Which of 12 crystals that contain hafnium has a volume per atom of 17.8 Å³, within 0.2 Å³? Candidates are calculated one by one with LAK in VASP.

The mean atomic mass is already known for every candidate:

```
candidate	mean atomic mass (u)
ZrHfO4 (Cmmm)	55.62
ZrHfO4 (P-4m2)	55.62
HfTi2Ni2Si3 (Pm)	59.48
ZrHf3O8 (C2/m)	62.89
HfPbO3 (cubic perovskite)	86.74
Sr2HfFeO6 (Fm-3m)	50.56
Zr2Hf2CN3 (R-3m)	74.18
Hf3WSi2 (C2)	129.25
CaHfAl2O6 (P4/mmm)	36.85
BaHf2PbO6 (P4/mmm)	79.75
ZrHfO4 (I4_1/a)	55.62
HfRu (CsCl type)	139.78
```

For crystals that contain hafnium, a higher mean atomic mass has mostly come with a larger volume per atom in earlier results, and the choice uses this. The first candidate is HfPbO3. Its volume per atom comes out as 14.3 Å³. To bring the value up, the next candidate has a higher mean atomic mass: Hf3WSi2 (129.25 u). It returns 17.7 Å³. With this result, the crystal sought is identified.